With PBE in SIESTA, 15 crystals of space group P2/m are calculated one at a time until a mean nearest-neighbour distance within 0.03 Å of 2.56 Å is found. For each candidate the mean atomic mass is known in advance. The table gives these values.

```
candidate   mean atomic mass (u)
TiTa2VO8                    49.1
RbYMg4Sb4                   75.9
Ca5ZnO6                     30.1
CoPdRu2Si8                  49.3
BaSrCa2F8                   38.1
NaCrTeS4                    47.3
Hf3Mo3CN5                   75.4
Cu5Pt                       85.5
Ni5Pt                       81.4
TiTaNb2Re4                 144.9
NiPtRu2                    114.0
PtIr3                      192.9
Co2PdPbO4                   61.9
Co2PtPbO4                   73.0
Ir2RuWO8                    66.4
```

Within crystals of space group P2/m, the mean atomic mass and the mean nearest-neighbour distance have so far tended to rise together, those with a higher mean atomic mass mostly having a larger mean nearest-neighbour distance. This informs the selection.

1. RbYMg4Sb4 is calculated first, giving a mean nearest-neighbour distance of 2.95 Å.
2. The result exceeds the target. The next candidate therefore has a lower mean atomic mass: BaSrCa2F8 (38.1 u), which gives 2.42 Å.
3. On a linear estimate the target corresponds to a mean atomic mass of about 48.1 u. Among those left, NaCrTeS4 lies closest with 47.3 u. Its result is 2.54 Å.

The crystal sought has thus been found, and the search is complete.